The target is a minimum direct gap of 2.65 eV, within 0.08 eV, among 10 crystals that contain tin. The minimum direct gap is obtained for one candidate at a time from RPBE calculations in GPAW. The calculations were performed on structures relaxed beforehand with r2SCAN. The following table gives the mean atomic mass of every candidate, which is known in advance.

```
candidate                  mean atomic mass (u)
ZrSnSe4 (I-4)                              87.6
BaHf2SnO6 (Pmm2)                           70.9
K2SnCl6 (Fm-3m)                            45.5
SiGeSnS6 (Cc)                              45.8
BaSnO3 (cubic perovskite)                  60.8
BeSnAs2 (I-42d)                            69.4
ZnHgSnTe3 (Cm)                            127.9
Ba2TiSnO6 (P4/mmm)                         53.7
SiGeSnO6 (Cc)                              35.0
TiSnSe4 (I-4)                              80.4
```

Among crystals that contain tin, a higher mean atomic mass has mostly gone with a smaller minimum direct gap in earlier results, and the search makes use of this.

1. For Ba2TiSnO6, the first candidate, the calculated minimum direct gap is 2.16 eV.
2. The result lies below the target. Moving to a lower mean atomic mass, the next candidate is SiGeSnO6, at 35.0 u, and it gives 2.95 eV.
3. A straight line through the last two results puts the target at a mean atomic mass of about 42.1 u. K2SnCl6 comes nearest among those left, at 45.5 u. It gives 2.63 eV.

This crystal is the one looked for, and no further candidates need to be examined.